For Ni (hcp), we search for the biaxial strain in the (10-10) plane that gives a Fermi velocity of 2.43 ×10⁵ m/s, with a tolerance of 0.02 ×10⁵ m/s. The calculations use r2SCAN in VASP. The available settings are -3, -2, -1 and 0 %. Nothing in between can be computed.

Our starting point is 0 %, with a result of 2.57 ×10⁵ m/s.

The first run used the setting at one end of the range, and its result was already too high. That leaves only the settings on one side, so the next run uses -1 %, which gives 2.44 ×10⁵ m/s.

That is close enough to 2.43 ×10⁵ m/s, and the search ends after two runs.